## Tuning the strain normal to the plane of BaSr2Sn3O9 (P4/mmm) by biaxial strain in the (001) plane

This section asks which biaxial strain in the (001) plane gives BaSr2Sn3O9 (P4/mmm) a strain normal to the plane of -1.202 %, within 0.100 %, and answers it with MACE-MPA-0 calculations in MACE. Calculations can be done at -3, -1.5, +1.5 and +3 % and at no other setting.

At +3 %, the first run gives -1.521 %.

It is known that a crystal that is stretched in a plane usually gets thinner across it. With the current value too low, the search continues at -1.5 %, which yields 0.868 %.

The results at -1.5 % and +3 % enclose the target. The next run is therefore at +1.5 %, between them, and yields -0.798 %.

No available setting meets the target. The target of -1.202 % falls between the results of the neighbours +1.5 % and +3 %, neither of which is close enough, and the nearer one is +3 % at -1.521 %. Linear interpolation places the target at about +2.3 %.